# Setting the effective hole mass of Ta3N5 (Imm2): a search over biaxial strain in the (001) plane

Ta3N5 (Imm2): the biaxial strain in the (001) plane is sought at which the effective hole mass equals 0.428 mₑ within 0.002 mₑ. Runs use LDA in VASP 6.6.1. The available settings are limited to -3, -1.5, 0, +1.5 and +3 %.

Run 1 at 0 % yields 0.484 mₑ. Above target, direction not yet known. A second run at -1.5 % yields 0.433 mₑ. The step was in the right direction but too small. At -3 %, further along, the result is 0.429 mₑ. The target is 0.428 mₑ, and this result is within tolerance. The search ends after three runs.